At which share of Si replaced by Ge does the bulk modulus of SiPbC2 (P3m1) reach 121.5 GPa, within 0.6 GPa? I ran PET-MAD-S 1.6+D3(BJ) calculations in UPET to find out. Calculations were possible at 0, 33.3, 66.7 and 100 %, and at no other settings.

The first calculation, at 0 %, gives 134.0 GPa. First run: an extreme setting, and the value is too high. There is nothing further out in that direction, so the search moves the other way. 33.3 % gives 128.9 GPa. Drawing a straight line through the last two results puts the target near 82 %. I ran the nearest setting, 66.7 %, and got 125.3 GPa. The value is closer but not there yet, so 100 % is next. It gives 121.1 GPa. That is within the tolerance, so the search stops here. If one wanted exactly 121.5 GPa, interpolation points to about 96.8 %.